To find the strain along [11-20] under uniaxial stress at which the transverse strain of ZrSe2 (CdI2 type) comes to -0.166 % (within 0.030 %), I ran LDA calculations in SIESTA 5.4.2. Runs were only possible at -1.6, -0.8, +0.8 and +1.6 %, so the answer is limited to those points.

Starting at -1.6 %, the result is 0.268 %. Here the physics helps: a crystal that is stretched in one direction usually shrinks across it. With the current value too high, the search moves to -0.8 %, giving 0.132 %.

The last two results, joined by a straight line, hit the target at roughly +0.95 %. So next is +0.8 %, giving -0.154 %. That is within tolerance of the target, so the search stops here.